Here we search for the strain along [1-100] under uniaxial stress at which the transverse strain of La2O3 (P-3m1) equals -0.579 % to within 0.070 %, using MACE-MPA-0 in MACE 0.3.16. Calculations are only available at the following settings: -1.5, -0.75, +0.75 and +1.5 %.

The starting point is -0.75 %, with a result of 0.344 %.
The value so far is too high. Since a crystal that is stretched in one direction usually shrinks across it, the next setting to try is +1.5 %, which gave -0.621 %.
This is close enough to the target of -0.579 %, and the search ends after two runs.
For reference, interpolation between the runs gives about +1.402 % for exactly -0.579 %.